At which biaxial strain in the (10-10) plane does the mean nearest-neighbour distance of Zr5CuPb3 (P6_3/mcm) come to 2.847 Å, within 0.001 Å? This question is addressed by PBE calculations performed with the unnamed plane-wave code. The search is restricted to the discrete settings -1, -0.5, 0, +0.5 and +1 %.

An initial run at 0 % yields 2.866 Å.

The result to date is too high. It is established that stretching a crystal usually moves its atoms apart, so the search continues with −0.5 %, for which a value of 2.857 Å is obtained.

From a linear estimate through the last two points, the target should lie at roughly −1.06 %. At −1 %, the closest available setting, we obtain 2.848 Å.

The target is reproduced within the tolerance, and the search terminates at this point.